Strain along [110] under uniaxial stress needed for a given volume per atom of ZrO2 (P4_2/nmc)

The question is at which strain along [110] under uniaxial stress the volume per atom of ZrO2 (P4_2/nmc) reaches 11.52 Å³, within 0.01 Å³. Calculations with PBE in VASP 6.6.1 answer it. Runs are available only at -0.5, 0, +0.5 and +1 %.

The search starts at +0.5 %. The result is 11.58 Å³.

So far the result is too high. Because stretching a crystal usually gives it more volume, the search moved to 0 %. That run gave 11.55 Å³.

From a straight line through the last two runs, the target lies at about -0.50 %. At -0.5 %, the nearest setting, the result is 11.52 Å³.

The search finished after three runs. The last result is within the tolerance.